# Finding the share of Sn replaced by Si at which GeSn (zinc blende) reaches a given shear modulus

We seek the share of Sn replaced by Si at which GeSn (zinc blende) has a shear modulus of 28.6 GPa. A deviation of 1.0 GPa is accepted. The shear modulus is calculated with PBE, using the unnamed plane-wave code. Calculations are available only at the following settings: 0, 25, 50, 75 and 100 %.

We begin at 50 %. The result is 39.1 GPa. The result lies too high. A single run cannot tell us the direction. A second run at 75 % gives 46.6 GPa. The last two runs define a straight line. It meets the target at roughly 15 %. The closest setting available is 25 %, with a result of 33.2 GPa. On a linear estimate, the target lies at about 8 %. The nearest setting we can use is 0 %. There the value is 28.6 GPa. The result is close enough to 28.6 GPa. The search is complete after four runs.